The aim was a mean nearest-neighbour distance of 2.4163 Å for NiPtGe2 (P2_1/m), within 0.0005 Å, by adjusting the biaxial strain in the (001) plane. All runs were PBE calculations in VASP 6.6.1. Bear in mind that the only settings available for runs are -1, -0.5, 0, +0.5 and +1 %.

To begin with I did a run at +1 % and got 2.4266 Å. So far the value had come out too high. As stretching a crystal usually moves its atoms apart, the sensible next step was 0 %, and that run gave 2.4212 Å. A linear estimate from the last two points puts the target at roughly -0.91 %, so the next run was at -1 %, the closest available setting, giving 2.4162 Å. That falls within the tolerance, so no further runs were needed.